### Searching crystals that contain aluminium for a chosen formation energy

We look for the crystal among 12 crystals that contain aluminium whose formation energy is −1.09 eV/atom, within 0.10 eV/atom, and calculate the formation energy of one candidate at a time with PBEsol in VASP. Each candidate's mean atomic mass is known in advance, as the following table shows.

```
candidate       structure  mean atomic mass (u)
Sc5Al2P7             C2/m                  35.4
GdAlGa2O6              Cm                  42.0
Al2GaIn3Sb3As3         Pm                  88.2
Al3Ga3As5N             Pm                  56.6
Al6Cu2Ir             P2/m                  53.5
AlGaIn2Sb4           Pmm2                 101.7
Al4SnO8              C2/m                  27.3
NdAl3NiPd        P6_3/mmc                  65.0
Sc2AlInSe6             R3                  70.6
Ta2AlGa              Pmmm                 114.7
Al3Ga2P5               Cm                  37.5
Al2GaSbN2              Cm                  45.6
```

For crystals that contain aluminium, earlier results link a higher mean atomic mass to a higher formation energy in most cases, and the search relies on this link.

We begin with Al2GaIn3Sb3As3 and obtain −0.15 eV/atom. The value lies above the target, and Al3Ga3As5N, with a lower mean atomic mass of 56.6 u, comes next. The calculation yields −0.38 eV/atom. Too high, so we pick a crystal with a lower mean atomic mass. The choice is Sc5Al2P7, at 35.4 u, which gives −1.14 eV/atom. With this result, the search has found the crystal it looks for.